At which pressure does AlAgS2 (I-42d) have a minimum direct gap of 1.87 eV, to within 0.01 eV? We address this with PBEsol calculations in GPAW. Runs were possible only at the settings 0, 1, 2 and 3 GPa.

We begin at 0 GPa. The result is 1.79 eV.

Since the first setting lies at one end of the range, a result that is too low leaves only one side open. The search moves to 2 GPa. This run gives 1.87 eV. The tolerance is met, and the search stops after two runs.